Which volume per atom brings the pressure of V (diamond) to −5.1 GPa? We accept anything within 0.6 GPa. To find out, we run BLYP in the unnamed code. Nothing between the listed points is computed. The available settings are 17.427, 19.011, 21.387 and 22.179 Å³.

First try: 17.427 Å³. That gives 9.1 GPa. Right now we are too high. From physics, a smaller volume means a higher pressure. So the next run should use 21.387 Å³. That run gives −3.5 GPa. From a straight line through the last two runs, the target sits at roughly 21.89 Å³. Running at 22.179 Å³, the closest option, gives −4.9 GPa. That result falls inside the tolerance. The search ends here, with three runs in total.